Starting from 13 crystals of 5 elements, candidates were calculated one by one with PBE in VASP to find one with an effective electron mass of 0.41 mₑ, within 0.04 mₑ.

The table below lists the band gap of the candidates, taken from earlier calculations.

```
candidate             band gap (eV)
Ba2CaZr2HfO9 (Amm2)            3.35
RbLaMgMoO6 (F-43m)             1.97
ZnAl3GaCdO8 (P-1)              1.93
MgHfZnSiO6 (R3)                3.91
TaNbSbAsO10 (Amm2)             2.35
Zn3Cd3Te2Se2S2 (Pc)            0.64
Ba4ZrHf3S2O10 (P4mm)           2.31
Al3In3Sb2As3P (P31m)           0.33
Na2LiGa3Se3S3 (P31c)           0.97
Mg2Zn2GeSn3O12 (R3)            1.95
MgCdSiGeO6 (R3)                2.82
AlInSiGeO7 (P1)                2.79
Zn3Cd3Te2Se2S2 (Pm)            0.50
```

Earlier results for crystals of 5 elements showed that those with a larger band gap mostly had a larger effective electron mass. This guided the choice of candidates. The first calculation, for RbLaMgMoO6, gave an effective electron mass of 1.08 mₑ. Since the value was too high, Al3In3Sb2As3P was calculated next, as its band gap of 0.33 eV was smaller. The result was 0.04 mₑ. The straight line through the two latest results met the target at a band gap of about 0.91 eV, and Na2LiGa3Se3S3, at 0.97 eV, was the nearest candidate left. It gave 0.43 mₑ. The search ended here, since this crystal was the one being looked for.